### Screening films with (010) faces that contain phosphorus for a chosen electron affinity

Of 10 films with (010) faces that contain phosphorus, one was sought with an electron affinity of 3.5 eV, within 0.1 eV. The electron affinity was calculated candidate by candidate, using HSE06 in VASP. Structures used here came from an earlier relaxation with PBEsol. The table below records the band gap of the candidates, taken from earlier calculations.

| candidate | crystal structure | film | band gap (eV) |
|---|---|---|---|
| AlIn2Sb2P(010) | Cm | 6.6 Å | 0.9 |
| Si2P2S(010) | Cmc2_1 | 12.5 Å | 1.9 |
| Al3GaSb3P(010) | Cm | 4.2 Å | 2.1 |
| In3As2P(010) | Imm2 | 19.2 Å | 1.3 |
| Ga3SbAsP(010) | Imm2 | 4.1 Å | 1.6 |
| Al4AsP3(010) | Cm | 5.9 Å | 1.0 |
| AlGa2In2P5(010) | Imm2 | 6.0 Å | 0.8 |
| Al2InP3(010) | Imm2 | 17.8 Å | 1.7 |
| AlGa2AsP2(010) | Cm | 7.8 Å | 1.9 |
| Al5InP6(010) | Cm | 5.9 Å | 1.2 |

Guide for the choice: in earlier results for films with (010) faces that contain phosphorus, those with a larger band gap mostly had a smaller electron affinity.

First candidate: Al5InP6(010). Its electron affinity came out as 5.0 eV. Above target, so the search went to Al3GaSb3P(010), whose band gap of 2.1 eV is larger. Result: 3.5 eV. The value fell within the tolerance, so the search ended with this crystal.